## Share of Cd replaced by Hg as a control on the volume per atom of Cd4Te3Se (Cm)

The aim is to find the share of Cd replaced by Hg at which Cd4Te3Se (Cm) attains a volume per atom of 34.114 Å³, to within 0.020 Å³. Calculations with r2SCAN in VASP provide the answer. Only the settings 0, 25, 50, 75 and 100 % enter the calculations, so the answer must come from among them.

The search starts at 25 %, where the result is 33.740 Å³. We need a second point to find the direction, as the result is too low. At 0 %, the calculation yields 33.631 Å³. The direction of the last step is wrong. A run at 75 %, on the opposite side, gives 33.948 Å³. A further step in the same direction, to 100 %, follows and gives 34.116 Å³. With this result inside the tolerance, the search concludes. Interpolating between the runs, we expect exactly 34.114 Å³ at about 99.7 %.